**Picking one of the sheets that contain bismuth by its ionisation energy**

To find which of 12 sheets that contain bismuth had an ionisation energy of 5.50 eV (tolerance 0.09 eV), I calculated the ionisation energy candidate by candidate using VASP 6.6.1 with HSE06. All structures had been relaxed with PBE+D3(BJ) first, and the calculations here were done on those. For each candidate, the band gap from earlier calculations is shown in the table.

```
candidate                          form  band gap (eV)
BiSb3Te4Se2                single layer           1.07
Bi2Sb2Te3Se3                   2 layers           0.63
Bi2Te3          turned 180°, Te over Bi           0.97
Bi4Te5Se                   single layer           1.39
MnBi2Te4                       2 layers           0.98
BiSb3Te2Se4                    2 layers           0.83
Bi2Se2S                        2 layers           0.95
BiSb3Te6                       2 layers           0.66
BiI3                       single layer           3.31
Bi2Te2Se           parallel, Te over Te           1.10
Bi4BrCl3O4                 single layer           3.62
Al2Cu2Bi2S3Cl8                 2 layers           2.26
```

I relied on a trend seen in earlier results for sheets that contain bismuth: a larger band gap mostly came with a higher ionisation energy. My first pick was Al2Cu2Bi2S3Cl8, with a result of 6.99 eV. The result was above the target, so the next candidate needed a smaller band gap. I chose BiSb3Te2Se4 (0.83 eV), which gave 5.43 eV. That was within the tolerance of the target, so this crystal was the one I was looking for.